## Memo: share of Hf replaced by Ti needed to reach a target mean nearest-neighbour distance for HfSiC2 (R3m)

To find the share of Hf replaced by Ti that brings the mean nearest-neighbour distance of HfSiC2 (R3m) to 1.9747 Å (within 0.0020 Å), a series of PBE calculations was run in VASP. Runs are available only at 0, 33.3, 66.7 and 100 %.

At 33.3 %, the starting point, the result is 1.9628 Å. That is too low, and one run does not show which way to go. A second run at 100 % gives 1.9391 Å. Going the other way, a run at 0 % gives 1.9758 Å. The result meets the target (1.9747 Å) within tolerance. Search complete.